Identifying, among crystals that contain sulfur, a crystal with the required volume per atom

There are 13 crystals that contain sulfur to choose from, and the aim is a volume per atom of 19.26 Å³, within 0.40 Å³. Each candidate's volume per atom is computed separately at the rev-vdW-DF2 level in Quantum ESPRESSO 7.5.

Each candidate's mean atomic mass is known from the outset and appears in the table that follows.

| candidate | mean atomic mass (u) |
|---|---|
| TiTaS4 (P-3m1) | 59.51 |
| NbMo3S8 (P-6m2) | 53.10 |
| Hf2SnS6 (C2/m) | 74.23 |
| PtSO (P3m1) | 81.05 |
| Sn4Te2SeS (Pm) | 105.13 |
| NbSn2Se3S3 (P3m1) | 73.71 |
| Ge4Te2SeS (Pm) | 82.09 |
| TaReSe2S2 (P-6m2) | 98.20 |
| Mo4Te2Se3S3 (P3m1) | 81.01 |
| GeBi4Te6S (P-3m1) | 142.18 |
| Al2CuSnS5 (P3m1) | 44.06 |
| NbS3 (P-1) | 47.27 |
| PbS (Cmcm) | 119.63 |

In earlier results for crystals that contain sulfur, the mean atomic masses and volumes per atom have mostly risen together, a higher mean atomic mass usually meaning a larger volume per atom. The selection follows this pattern. Starting with Sn4Te2SeS, one obtains a volume per atom of 29.42 Å³. Being too high, the result points towards a lower mean atomic mass. The choice falls on NbS3 (47.27 u), which gives 19.14 Å³. This is the crystal that was looked for, and no further candidates need be examined.